# Films with (001) faces screened by ionisation energy

The search covers 11 films with (001) faces. Goal: an ionisation energy of 6.40 eV, within 0.10 eV. Each candidate is run separately with PBEsol in VASP 6.6.1. Earlier calculations give the band gap of each candidate:

```
candidate      crystal structure    film  band gap (eV)
LiAlO2(001)             P4_12_12   6.3 Å           3.83
CsReO4(001)             I4_1/amd  11.0 Å           4.06
MgZr2O5(001)                Cmcm   5.2 Å           3.50
CaMoO4(001)               I4_1/a   8.5 Å           3.34
PbS(001)               rock salt   9.0 Å           0.86
Ti2GeO6(001)                  C2  11.9 Å           3.44
TiO2(001)                   Pnma   4.5 Å           2.22
Sr2TiO4(001)              I4/mmm  12.5 Å           2.00
BaI2(001)                   Pnma  21.1 Å           3.22
WPbS4(001)                I4_1/a   7.8 Å           0.91
Zn2Te3O8(001)               C2/c  17.3 Å           3.27
```

In earlier results on films with (001) faces, band gaps and ionisation energies mostly rise together: a larger band gap, a higher ionisation energy. That guides the choice. First up: CaMoO4(001). Result: 7.43 eV. Too high. A crystal with a smaller band gap comes next: TiO2(001), at 2.22 eV. It gives 6.42 eV. The search ends here, after two runs. This crystal is the one sought.